Calculations with PBE in VASP 6.6.1 tell us at which pressure the Fermi velocity of Nb (bcc) equals 5.69 ×10⁵ m/s within 0.01 ×10⁵ m/s. The available runs use 0, 1.5, 3 and 6 GPa, and nothing lies in between.

The search begins at 0 GPa, which gives 5.51 ×10⁵ m/s. The search starts at the end of the available range, but the value there is too low. As a result, every remaining candidate lies on one side, and 3 GPa comes next. It yields 5.60 ×10⁵ m/s. A linear estimate gives about 6.0 GPa. Since 6 GPa is the nearest available setting, we run it and get 5.68 ×10⁵ m/s. This lies within the tolerance, so the search stops after three runs.